Using PBE+U in VASP 6.6.1, the volume per atom is calculated for candidates from a set of 13 crystals of four elements, one after another, until one reaches 9.9 Å³ within 0.6 Å³. Before the search, the mean atomic mass of all candidates is known. The values are given below.

<table>
<tr><th>candidate</th><th>structure</th><th>mean atomic mass (u)</th></tr>
<tr><td>Zr2CoAgF11</td><td>P-1</td><td>37.22</td></tr>
<tr><td>V2OsReO8</td><td>P2_1/m</td><td>50.53</td></tr>
<tr><td>CaNdMn2O6</td><td>Pmn2_1</td><td>39.02</td></tr>
<tr><td>Na3LiMn8O16</td><td>Pm</td><td>27.55</td></tr>
<tr><td>Cs4K2Mn2O5</td><td>C2/m</td><td>61.52</td></tr>
<tr><td>LaMnWO6</td><td>Cc</td><td>52.63</td></tr>
<tr><td>NaTi2FeF11</td><td>C2/m</td><td>25.57</td></tr>
<tr><td>Ca2VOsO6</td><td>P2_1/c</td><td>41.73</td></tr>
<tr><td>YMn4Cu3O12</td><td>Im-3</td><td>34.56</td></tr>
<tr><td>Ba2Cd3Fe7O14</td><td>C2/m</td><td>47.18</td></tr>
<tr><td>RbGdCdSe3</td><td>Cmcm</td><td>98.67</td></tr>
<tr><td>KCoMo2O8</td><td>C2/m</td><td>34.83</td></tr>
<tr><td>Ca3MnNiO6</td><td>R-3c</td><td>29.99</td></tr>
</table>

Earlier results for crystals of four elements indicate that the mean atomic mass and the volume per atom mostly rise together. Candidates with a higher mean atomic mass are therefore expected to have a larger volume per atom. The first candidate is RbGdCdSe3, whose volume per atom comes out as 31.9 Å³. Since the result is above the target, a crystal with a lower mean atomic mass is chosen next. This is YMn4Cu3O12, whose mean atomic mass is 34.56 u, and its result is 10.2 Å³. That result is within the tolerance, so this is the crystal that was sought.